**Which pressure brings MgFePbH6 (F-43m) to the set mean nearest-neighbour distance**

This search looks for the pressure that brings the mean nearest-neighbour distance of MgFePbH6 (F-43m) to 1.7531 Å, within 0.0020 Å, using PBEsol in GPAW 26.7.0. The settings open to us are limited to 0, 4, 8, 12 and 16 GPa.

A first calculation at 0 GPa yields 1.7834 Å. Pressure usually brings the atoms closer together. With the current value too high, that points to 4 GPa, which gives 1.7707 Å. The last two runs give a linear estimate of about 9.5 GPa. Nearest available: 8 GPa, with 1.7605 Å. Following a straight line through the last two runs, about 10.9 GPa should hit the target. At 12 GPa, the nearest setting available, the result is 1.7521 Å. The search ends with this run, as the result lies within the tolerance.